### On the choice of biaxial strain in the (001) plane that gives GdTiGe (I4/mmm) a desired volume per atom

Calculations with PET-OMat-S in UPET are used to determine the biaxial strain in the (001) plane at which GdTiGe (I4/mmm) attains a volume per atom of 21.01 Å³, to within 0.04 Å³. The calculations, however, can be carried out only at the settings -3, -2, -1 and 0 %, and the answer must therefore be sought among these values.

At 0 %, the starting point, the result is 21.57 Å³. It is known that stretching a crystal usually gives it more volume. With the current value too high, this fixes the side on which the search must continue, and the run with -1 % returned 21.30 Å³. Drawing a straight line through the last two points, one expects the target near -2.1 %. The run at -2 %, the nearest setting to this, yields 21.04 Å³. With this value inside the tolerance, the search comes to an end.

Taken together, the runs form the sequence set out in the following table.

| strain (%) | volume per atom (Å³) |
|---|---|
| 0 | 21.57 |
| -1 | 21.30 |
| -2 | 21.04 |